**Finding the biaxial strain in its plane that gives MoTe2 (single layer) a wanted electron affinity**

For MoTe2 (single layer), we look for the biaxial strain in its plane that brings the electron affinity to 3.900 eV, within 0.020 eV. Each setting is calculated with PBEsol, using GPAW. Possible runs are restricted to the settings 0, +1.2, +2.4 and +3.6 %.

At 0 % the result is 3.738 eV. First run: extreme setting, value too low. Only the settings on one side remain, so +2.4 % comes next. Result: 4.045 eV. The linear estimate from the last two runs is about +1.3 %. The nearest setting that can be used is +1.2 %. It gives 3.894 eV. Since this lies within the tolerance, the setting is accepted and the search ends.